### Tuning the lattice parameter a of MoTe2 (P6_3/mmc) by share of Te replaced by Se

Target: lattice parameter a of MoTe2 (P6_3/mmc) equal to 3.5354 Å, tolerance 0.0030 Å. Variable: share of Te replaced by Se. Method: r2SCAN+rVV10. Program: the unnamed code. Runs are available only at the following settings: 0, 2.78, 6.25 and 25 %.

Starting at 25 %, the result is 3.4809 Å. Run 1 was made at an extreme setting, and its result was too low. The search therefore continues on one side only, with 2.78 %. Result: 3.5350 Å. The tolerance is met. No further runs are made.